## Finding a crystal with a chosen band gap among films that contain magnesium

The aim is to find which of 10 films that contain magnesium has a band gap of 3.5 eV to within 0.1 eV. Candidates are taken one at a time and calculated with r2SCAN in VASP. Earlier calculations provide the mean nearest-neighbour distance of every candidate, as summarized in the following table.

```
candidate           crystal structure    film  mean nearest-neighbour distance (Å)
MgGeN2(11-20)                     R3m   4.8 Å                                1.835
Mg3ZnCd2Te6(010)                   Cm  20.4 Å                                2.729
MgHg2Te2S(11-20)                 P3m1   4.5 Å                                2.579
MgZr(11-20)                      R-3m  10.6 Å                                2.985
Mg3Zn2CdTe6(10-10)               P31m  13.4 Å                                2.679
MgSiN2(010)                    Pna2_1  12.9 Å                                1.795
Mg5Te3Se2(100)                   C2/m   9.2 Å                                2.713
MgTe2(110)                       Pa-3   7.4 Å                                2.792
MgHgTeSe(11-20)                   R3m   4.4 Å                                2.595
MgSe(110)                 zinc blende   6.3 Å                                2.512
```

In films that contain magnesium, as earlier results show, the band gap mostly decreases as the mean nearest-neighbour distance becomes larger. This served as our guide in the search.

1. For Mg3Zn2CdTe6(10-10), the first candidate, the calculated band gap is 2.4 eV.
2. The result is below the target. We therefore pick MgSe(110), whose mean nearest-neighbour distance is smaller at 2.512 Å, and obtain 3.2 eV.
3. Since the value is too low, the next choice is MgGeN2(11-20), with a smaller mean nearest-neighbour distance of 1.835 Å. Its result is 1.0 eV.
4. The result for MgGeN2(11-20) moved away from the target, against the rule of thumb, so the mean nearest-neighbour distance is not all that counts. We continue the search. To bring the value up, we take MgSiN2(010), which has a smaller mean nearest-neighbour distance (1.795 Å). This gives 3.5 eV.

This is the crystal we were looking for, so the search ends here.